### Searching among crystals of space group R3m that contain sulfur for a target band gap

Among 14 crystals of space group R3m that contain sulfur, a crystal is sought with a band gap of 0.919 eV, within a tolerance of 0.100 eV. The band gap of each candidate is calculated in turn with revTPSS, using VASP. Prior to these calculations, all structures were relaxed with PBEsol.

For each candidate, the mean atomic mass is already available and is listed below.

```
candidate    mean atomic mass (u)
Zn2Pb3Se2S3                   101
CaMgSO                         28
InSbTe2S                      105
Mg3Zn2Se2S3                    46
Zn3Cd2S5                       58
MgZn3S4                        44
Cd5Se2S3                       82
Zn2Cd3Se2S3                    72
BaMgSO                         52
Zn2TeS                         73
Zn2Hg3Se2S3                    99
SrMgSO                         40
MgZn4S5                        45
BiSbTe2S                      124
```

Earlier results for crystals of space group R3m that contain sulfur show that those with a higher mean atomic mass mostly have a smaller band gap, and this guides the choice of candidates.

The search begins with MgZn4S5, whose band gap is calculated to be 2.451 eV. Since the value exceeds the target, the next candidate should have a higher mean atomic mass. The choice falls on Zn2Hg3Se2S3 (99 u), which gives 0.207 eV. Drawing a straight line through the two most recent results, the target corresponds to a mean atomic mass of approximately 82 u. The closest remaining candidate is Cd5Se2S3, at 82 u, which gives 0.897 eV. The result matches the target of 0.919 eV, so this crystal is the one sought.